Tuning the ionisation energy of V2MoSiO10 (single layer) through the strain along the line at right angles to a shortest lattice vector under uniaxial stress

Using SIESTA 5.4.2 with LDA, we search for the strain along the line at right angles to a shortest lattice vector under uniaxial stress at which the ionisation energy of V2MoSiO10 (single layer) comes to 8.497 eV within 0.005 eV. Before these calculations, all structures were relaxed with PBEsol. The calculations are limited to a fixed set of settings, namely 0, +0.75, +1.5 and +3 %.

Our first run is at 0 % and gives 8.543 eV.
Next came +1.5 %, which gave 8.496 eV. It was chosen because the first run, made at the outermost setting, had produced a value that was too high, leaving only the settings on one side.
Since this lies within the tolerance, no further runs are needed.